At which share of Hf replaced by Ti does the maximum zone-centre vibration frequency of HfNiSn (half-Heusler) reach 240.2 cm⁻¹, within 2.0 cm⁻¹? Calculations with PET-OMAD-S in UPET answer this. Calculations are available only at the following settings: 0, 25, 50, 75 and 100 %.

The first run, at 75 %, gives 261.5 cm⁻¹. This is too high, and a single run does not show which way to go. So a second run is made at 25 %. It gives 239.4 cm⁻¹. So the answer is 25 %, where the value is 239.4 cm⁻¹. The search needed two runs.